The aim here is to find the strain along [010] under uniaxial stress at which LuSbAs (C2) has a mean nearest-neighbour distance of 2.7694 Å, within 0.0050 Å. The calculations use PBEsol in VASP. Keep in mind that results exist only at -3, -1.5, 0, +1.5 and +3 %.

The search begins at 0 %, with a result of 2.7933 Å. So far the result is too high. We know that stretching a crystal usually moves its atoms apart, so the search moves to -3 %. That run gives 2.7385 Å. From the last two runs, a linear estimate gives roughly -1.3 %. The next run is at -1.5 %, the nearest available, and gives 2.7663 Å. This is close enough to the target of 2.7694 Å, and the search ends after three runs.

The table below lists every run from the text above, from first to last.

```
strain (%),mean nearest-neighbour distance (Å)
0,2.7933
-3,2.7385
-1.5,2.7663
```